We looked for the biaxial strain in the (001) plane at which the strain normal to the plane of NiF2 (P4_2/mnm) comes to 1.4 %, give or take 0.1 %. All runs were done with r2SCAN in VASP. Runs exist for -1.6, -0.8, +0.8 and +1.6 % and for no other settings.

A first calculation at -0.8 % comes out at 0.7 %. So far the result is too low. We know that a crystal that is stretched in a plane usually gets thinner across it, so the search moves to -1.6 %. That run gives 1.4 %. It is within the tolerance, so the search is done after two runs.